MACE-MPA-0 calculations with MACE 0.3.16 locate the biaxial strain in the (001) plane giving Si2Ge3SnN8 (Pm) a volume per atom of 12.861 Å³ (tolerance 0.020 Å³). Calculations are available only at 0, +1, +2 and +3 %.

The run at +1 % returns 12.728 Å³. Because stretching a crystal usually gives it more volume, a value that is too low points to +2 %. It gives 12.870 Å³. This is within tolerance of the target, and no further runs are needed.